### Tuning the density of ScInN2 (R-3m) by share of Sc replaced by Ga

For ScInN2 (R-3m), we look for the share of Sc replaced by Ga that gives a density of 7.7 g/cm³ within 0.1 g/cm³, using PET-OMAD-S+D3(BJ) calculations in UPET. The setup permits runs at 0, 33.3, 66.7 and 100 %. No intermediate or further settings enter the calculation.

The first run, at 100 %, gives 8.2 g/cm³. The value from the first run is too high. That run used an extreme setting, so the search moves to the one side left open and tries 33.3 %. The result is 7.2 g/cm³. A linear estimate from the last two runs places the target near 67 %. We run at 66.7 %, the closest setting available, and obtain 7.7 g/cm³. The value falls within the tolerance. We stop the search.